The aim here is a volume per atom of 15.47 Å³ for LaNi5 (P6/mmm), to within 0.08 Å³, by adjusting the share of Ni replaced by Cu. Each trial is a calculation with PET-OMat-S in UPET 0.3.1. The calculations can only be carried out at a fixed set of settings, namely 0, 40, 60, 80 and 100 %.

The first run, at 40 %, gives 14.75 Å³.

That is too low, and a single run does not show which way to move, so a second run is made at 60 %. It gives 15.04 Å³.

That was a move in the right direction, though it fell short. Going further, to 80 %, gives 15.44 Å³.

The value now falls within the accepted range around the target, so the search is complete after three runs.

The following table gathers the runs from the account above, from first to last.

| share replaced (%) | volume per atom (Å³) |
|---|---|
| 40 | 14.75 |
| 60 | 15.04 |
| 80 | 15.44 |